Task: find the biaxial strain in the (001) plane that gave ReSeS (P-1) an in-plane stress of -3.11 GPa, to within 0.50 GPa. The calculations were done with PBE+D3(BJ) in VASP. Calculations were limited to the settings -2, -1, +1 and +2 %.

Starting at +1 %, we found 2.61 GPa. The result so far was too high. Since more stretching needs more tensile stress, the next run used -1 %, which gave -2.81 GPa. With the result inside the tolerance around the target of -3.11 GPa, the search finished after two runs.